Mn (fcc): finding the thickness of a film with (001) faces that gives the wanted surface energy

I looked for the thickness of a film with (001) faces that gives Mn (fcc) a surface energy of 2.360 J/m², allowing 0.008 J/m² either way. The calculations use PET-OMat-S in UPET. The available runs cover 3.5, 7, 10.5 and 14 Å and nothing in between.

I start at 10.5 Å and get 2.525 J/m². The result lies above the target. I do not yet know which way to go, so I try 7 Å, which gives 2.522 J/m².

The value moved toward the target but not enough, so I try 3.5 Å, further along. It gives 2.356 J/m². This lies close enough to the target of 2.360 J/m², and I stopped after three runs.